The question is which biaxial strain in the (001) plane brings the density of ZrHfO4 (P-4m2) to 7.67 g/cm³, with a tolerance of 0.02 g/cm³. It is answered with PBE calculations in SIESTA 5.4.2. Results can be obtained for 0, +1, +2 and +3 %, and for no setting in between or beyond.

Starting at +2 %, the result is 7.78 g/cm³. So far the result is too high. It is known that stretching a crystal usually lowers its density. This points to +3 % as the next setting, and it gives 7.66 g/cm³. With this result the target of 7.67 g/cm³ is met within the tolerance, after two runs in total.